This report covers a search for the strain along [1-100] under uniaxial stress that gives Zn2SbBr (P3m1) a mean nearest-neighbour distance of 2.573 Å within 0.002 Å, based on PBE+D3(BJ) calculations in VASP. Only 0, +1, +2 and +3 % are available as settings for the runs.

A first run at +2 % gives a value of 2.577 Å. The value exceeds the target. To establish which way to go, a run at +3 % follows. It gives 2.572 Å. This agrees with the target within tolerance, which ends the search. From the runs, the setting for exactly 2.573 Å is estimated by interpolation at about +2.80 %.